This section reports on a search among 9 crystals of two elements for one with a band gap of 3.680 eV, with a tolerance of 0.060 eV. Each candidate is calculated in turn with revTPSS in VASP. Structural relaxation had been carried out in advance with PBE+D3(BJ), and the resulting geometries were used as given.

The known values of mean atomic mass for the candidates are collected in the table below.

```
candidate    structure  mean atomic mass (u)
Sb2S3             R-3m                    68
GaS        zinc blende                    51
Sb2Se3            R-3m                    96
HfSe2         P6_3/mmc                   112
GaS                R3m                    51
FeSe2        CdI2 type                    71
HfS2         CdI2 type                    81
SnSe2        CdI2 type                    92
ZrCl4             P2/c                    47
```

Within crystals of two elements, earlier results suggest that the band gap is mostly smaller where the mean atomic mass is higher. The candidates are chosen with this in mind.

The first candidate is FeSe2, whose band gap comes out as 0.000 eV. As the value is too low, the search moved to a lower mean atomic mass, taking GaS (zinc blende) (51 u). The outcome was 0.000 eV. The last result is too low, so a crystal with a lower mean atomic mass was taken next: ZrCl4, with a mean atomic mass of 47 u. It gave 3.720 eV. This crystal is therefore the one sought, and the search is concluded after three runs.